The question here is which of 13 crystals that contain copper has a mean nearest-neighbour distance of 2.81 Å, within 0.04 Å. The mean nearest-neighbour distance is calculated with PW91 in SIESTA, one candidate at a time. We already know the mean atomic mass of all the candidates. They are listed here:

```
candidate,structure,mean atomic mass (u)
InCu,P4/mmm,89.18
Ba2LuCu3O6,P4/mmm,61.36
Cu3Au,Cu3Au type,96.90
InCuO2,R-3m,52.59
TaCuO3,R-3c,58.50
CuSbF4,Cmmm,43.55
Cu2ZnSnS4,I-4,54.93
AlCuO2,P6_3/mmc,30.63
InCuO2,P6_3/mmc,52.59
ZrCuPb,P6_3/mmc,120.66
InCu7O4,P2/m,51.97
TiAl2Cu,P4/mmm,41.34
GaCuO2,P6_3/mmc,41.32
```

In earlier results for crystals that contain copper, the ones with a higher mean atomic mass were mostly also the ones with a larger mean nearest-neighbour distance, and that guided the order of the search. Starting with TaCuO3, the result was 2.02 Å. That is too low, so the next candidate has a higher mean atomic mass: ZrCuPb, with 120.66 u. It gave 2.82 Å. Since that is close enough to 2.81 Å, this crystal is the one the search was meant to find, and the search ends after two runs.